At which biaxial strain in the (0001) plane does the minimum direct gap of ZnIn2SiO6 (R-3) reach 1.378 eV, within 0.020 eV? I answer this with PBE calculations in VASP. Runs are possible at 0, +1, +2 and +3 %, and at no settings outside this list.

The run at 0 % comes first and gives 1.603 eV.
Because the first run, at the end of the range, gave a value that was too high, I could only move in one direction. I chose +1 % and obtained 1.500 eV.
A straight line through the last two runs reaches the target at about +2.2 %. The nearest available setting is +2 %, which gives 1.386 eV.
The search is complete after three runs, as the result falls within the tolerance.